The aim of this part of the work was to locate the strain along [010] under uniaxial stress for which the band gap of NaSbO3 (Cmcm) equals 1.67 eV within a tolerance of 0.01 eV. The calculations were carried out with r2SCAN in VASP. Since runs are possible only at -2, -1, 0, +1 and +2 %, the answer is restricted to these values.

The first calculation, at 0 %, gives 1.61 eV. This value is too low, and since a single run does not show in which direction to proceed, a second calculation was performed at +1 %, giving 1.55 eV. A straight line through the last two results reaches the target at about −1.0 %. The nearest available setting is −1 %, which gives 1.67 eV. This is close enough to the target of 1.67 eV to fall within the tolerance, which ended the search.